**Tuning the lattice parameter c of BiSb3Te4Se2 (Imm2) by pressure**

Goal: find the pressure at which BiSb3Te4Se2 (Imm2) has a lattice parameter c of 22.1975 Å, within 0.0300 Å. We use r2SCAN calculations in VASP 6.6.1. The data set covers 0, 0.5, 1 and 1.5 GPa and no other settings.

First run: at 0 GPa, 22.6148 Å. The value so far is too high. Since pressure usually shortens the lattice parameters, the next run uses 0.5 GPa. It gives 22.4079 Å. A straight line through the last two runs reaches the target at about 1.01 GPa. The nearest available setting is 1 GPa. It gives 22.1930 Å. This matches the target of 22.1975 Å within the tolerance. The search stops after three runs.

Each run described above appears in the table below, in order.

```
pressure (GPa)	c (Å)
0	22.6148
0.5	22.4079
1	22.1930
```